For In2SbP (R3m), which share of In replaced by Ga brings the lattice parameter c to 13.76 Å? We accept a result within 0.05 Å. Calculations are done with MACE-MPA-0, using MACE 0.3.16. Runs are possible only at 0, 37.5, 50, 75 and 100 %.

At 50 %, the first run gives 14.24 Å. Too high. With one point the direction is unclear. A second run at 37.5 % gives 14.37 Å. Draw a straight line through the last two points. It hits the target near 96 %. The next run is at 100 % and gives 13.79 Å. The tolerance is met, and no further run is needed.